The question is which biaxial strain in the (010) plane gives HfTiSi2O8 (Pmmm) a band gap of 3.41 eV, within 0.01 eV. It was answered by calculations with GLLB-SC in GPAW. Be aware that the structures were not relaxed with the same method. The relaxation was done earlier with r2SCAN. Calculations are available only at the following settings: -4.5, -3, -1.5 and 0 %.

The first run, at 0 %, gives 3.52 eV. The first run sat at one end of the available settings and its value came out too high. That leaves only the settings on one side, so the next run uses -3 %, which gives 3.41 eV. That is close enough to the target of 3.41 eV, and the search ends.